Calculations with PBEsol in GPAW were used to find at which biaxial strain in the (001) plane the mean nearest-neighbour distance of HfTi7Si8 (Pm) came to 2.41 Å, within 0.01 Å. At no setting other than -4.5, -3, -1.5 and 0 % was a run possible.

The first run, at −1.5 %, gave 2.46 Å.

It was known that stretching a crystal usually moves its atoms apart. As the value was too high, −4.5 % was chosen next, and it gave 2.41 Å. The target of 2.41 Å was thereby met within the tolerance, and the search ended after two runs.